**Ca3N2 (R-3c): density against share of Ca replaced by Mg**

Aim: find the share of Ca replaced by Mg at which Ca3N2 (R-3c) has a density of 2.825 g/cm³ (tolerance 0.001 g/cm³). Method: r2SCAN+D4, run in the unnamed code. We are restricted to 0, 33.3, 50, 83.3 and 100 %. Any other setting cannot be run.

Began at 0 % and got 2.742 g/cm³. A value below the target at the end of the range leaves only one direction open. The run with 33.3 % comes next and gives 2.753 g/cm³. The change was in the right direction but too small. Continued to 50 %, which gives 2.762 g/cm³. Not there yet, though the trend is right. The run at 83.3 % gives 2.824 g/cm³. That meets the target of 2.825 g/cm³ within tolerance. No further runs needed.